This section concerns the share of Sn replaced by Zr needed for the volume per atom of SnO2 (rutile) to reach 12.42 Å³, within a tolerance of 0.04 Å³. I ran rigid-ion Morse calculations in LAMMPS at successive settings. Calculations can be carried out only at the following settings: 0, 25, 50, 75 and 100 %.

The first run, at 0 %, gave 11.97 Å³. My first run, at an end of the range of settings, fell short of the target. With every remaining setting on one side of it, I continued with 25 % and obtained 12.19 Å³.

A linear estimate from the last two runs places the target near 51 %. I therefore ran at 50 %, the closest setting available, and obtained 12.40 Å³. With this value inside the tolerance, I stopped the search after three runs in total.